### Finding the biaxial strain in the (110) plane that gives TiS2 (Fd-3m) a chosen mean nearest-neighbour distance

At which biaxial strain in the (110) plane does the mean nearest-neighbour distance of TiS2 (Fd-3m) come to 2.421 Å, within 0.002 Å? I used r2SCAN-L calculations in VASP to find out. My runs can be set up at -2, -1, 0, +1 and +2 % and nowhere else.

At 0 %, the first run gives 2.424 Å.

So far the value is too high. Since stretching a crystal usually moves its atoms apart, I moved to −1 %, which gives 2.416 Å.

No available setting meets the target. The results for the neighbouring settings −1 % and 0 % enclose 2.421 Å, yet both fall outside the tolerance. I list 0 % as the closest, with 2.424 Å, and linear interpolation between the two gives about −0.4 %.